## Selecting from crystals of space group R3m by band gap

The target is a band gap of 0.266 eV, with a tolerance of 0.050 eV. We compute candidates from 12 crystals of space group R3m one after the other, using LDA in Quantum ESPRESSO 7.5. The crystal structures stem from an earlier relaxation with PBEsol.

The following table gives the known mean atomic mass of each candidate:

| candidate | mean atomic mass (u) |
|---|---|
| CoNiRu2Si8 | 45.4 |
| ZnBeTeSe | 70.2 |
| CuAgBr2 | 82.8 |
| ZnPbTeSe | 119.8 |
| NaCNO | 16.3 |
| AlInSbP | 73.6 |
| Al8As5P3 | 42.7 |
| HgZnTe2 | 130.3 |
| Y2ScAlN4 | 38.2 |
| GaAlSb2 | 85.1 |
| AlBPN | 20.7 |
| Zn2AuIrGe2 | 110.9 |

Among crystals of space group R3m, a higher mean atomic mass has mostly gone together with a smaller band gap in earlier results, and the search makes use of this.

1. For Zn2AuIrGe2, the first candidate, we obtain a band gap of 0.000 eV.
2. The result lies below the target. We move to a lower mean atomic mass and choose GaAlSb2 (85.1 u), which yields 0.289 eV.

That is within the tolerance, so the search has found its crystal.